# Tuning the mean nearest-neighbour distance of Ni2PdPtSi4 (Pm) by biaxial strain in the (010) plane

At which biaxial strain in the (010) plane does the mean nearest-neighbour distance of Ni2PdPtSi4 (Pm) come to 2.322 Å, within 0.001 Å? The question is addressed by calculations with PBEsol, carried out in VASP. Runs can be carried out at -2, -1, 0, +1 and +2 %, and at no other settings.

Starting at 0 %, the calculation returns 2.327 Å. It is known that stretching a crystal usually moves its atoms apart. With the current value too high, the search therefore continues at -2 %, where the result is 2.317 Å. Drawing a straight line through the two most recent results puts the target near -1.0 %. The closest setting that can be used, -1 %, yields 2.322 Å. Since the target of 2.322 Å is met within the tolerance, the search stops here.